At which biaxial strain in the (11-20) plane does the density of WSi2 (P6_222) reach 10.245 g/cm³, to within 0.030 g/cm³? We answer this with PBEsol calculations in SIESTA 5.4.2. Only the settings -2, -1, 0, +1 and +2 % are available for runs.

Starting at 0 %, we get 9.943 g/cm³. The current result is too low. We know that stretching a crystal usually lowers its density, so we move to −1 %, and the value there is 10.092 g/cm³.

A linear estimate from the last two runs puts the target near −2.0 %. We run at −2 %, the closest setting available, and get 10.244 g/cm³. This meets the target of 10.245 g/cm³ within the tolerance, so no further runs are needed. In total the search took three runs.

The table below lists every run described above, in the order in which it was made.

```
strain (%)  density (g/cm³)
0                     9.943
−1                   10.092
−2                   10.244
```